### Determination of the biaxial strain in the (001) plane yielding a specified volume per atom for CoNiAu2Sn4 (C2/m)

Calculations with PBEsol in VASP were used to find the biaxial strain in the (001) plane at which CoNiAu2Sn4 (C2/m) attains a volume per atom of 18.83 Å³, within 0.03 Å³. The settings available for the runs are limited to -4.5, -3, -1.5 and 0 %.

The first run, at 0 %, gave 19.07 Å³. The result up to this point was too high. This, together with the fact that stretching a crystal usually gives it more volume, led to -3 % being calculated next, and 18.64 Å³ was obtained. A linear estimate from the last two runs places the target near -1.7 %. The run was made at -1.5 %, the closest setting available, and gave 18.83 Å³. The target of 18.83 Å³ was thus met within the tolerance, and no further runs were made.

A complete list of the runs, arranged in order of execution, is given in the following table.

| strain (%) | volume per atom (Å³) |
|---|---|
| 0 | 19.07 |
| -3 | 18.64 |
| -1.5 | 18.83 |